# Finding the pressure at which KYSn2O6 (Amm2) reaches a target density

This section seeks the pressure that brings the density of KYSn2O6 (Amm2) to 6.15 g/cm³, within 0.01 g/cm³. The calculations are done with LDA in CP2K 2026.2. Only the settings 0, 2.5, 5 and 7.5 GPa were available for the runs.

At 5 GPa, the first run yields 6.25 g/cm³. It is known that pressure raises the density. With the present value too high, the next run therefore uses 2.5 GPa, which yields 6.15 g/cm³. With this value inside the tolerance, the search is complete after two runs.